Searching crystals of three elements for a given band gap

Problem: which of the 8 crystals of three elements has a band gap of 4.236 eV, to within 0.100 eV? The band gap is calculated with RPBE in SIESTA, one candidate at a time. The crystal structures had previously been relaxed with r2SCAN. For every candidate the mean atomic mass is known in advance:

```
candidate         mean atomic mass (u)
HfNb5N6 (C2/m)                    60.6
TiSi3O8 (P-4m2)                   21.7
Zr3MoN4 (P-6m2)                   53.2
Si7SnC8 (P3m1)                    25.7
ZrTiO4 (P2_1)                     33.8
MgZnO2 (C2/m)                     30.4
LiSnP (P4/nmm)                    52.2
TaNb2P3 (I4/mmm)                  76.6
```

Among crystals of three elements, a higher mean atomic mass has mostly gone with a smaller band gap in earlier results, and we use this to choose.

Candidate 1 is HfNb5N6, with a band gap of 0.000 eV.

Too low. We therefore take Si7SnC8, whose mean atomic mass is lower (25.7 u), and obtain 0.939 eV.

The result is too low, so a crystal with a lower mean atomic mass comes next: TiSi3O8, with a mean atomic mass of 21.7 u. It gives 4.182 eV.

The result agrees with the target of 4.236 eV within the tolerance, so this is the crystal sought.